### Picking one of the crystals of space group Fd-3m by its maximum zone-centre phonon frequency without LO shift

Out of 9 crystals of space group Fd-3m, we wanted the one whose maximum zone-centre phonon frequency without LO shift is 391 cm⁻¹, give or take 20 cm⁻¹. Each candidate was calculated in turn with SevenNet-l3i5, using SevenNet. We already have the volume per atom of each candidate from previous calculations. They are:

```
candidate  volume per atom (Å³)
Sc2Hf2O7                 12.173
LiGa                     15.340
Sc2Zr2O7                 12.444
LiZn                     14.681
Sc2Ti2O7                 10.963
LiAl                     16.004
LiReO4                   14.450
LiSi                     15.174
Ru3O4                    11.627
```

For crystals of space group Fd-3m, earlier results suggest a trend: the volume per atom and the maximum zone-centre phonon frequency without LO shift tend to move in opposite directions, so those with a larger volume per atom mostly have a lower maximum zone-centre phonon frequency without LO shift. This guides which one to pick.

For the first run I took LiReO4, and the result is 979 cm⁻¹.

That is too high, so the next candidate should have a larger volume per atom: LiAl, with a volume per atom of 16.004 Å³. It gives 376 cm⁻¹.

This is close enough to the target of 391 cm⁻¹, so the search ends here, after two runs.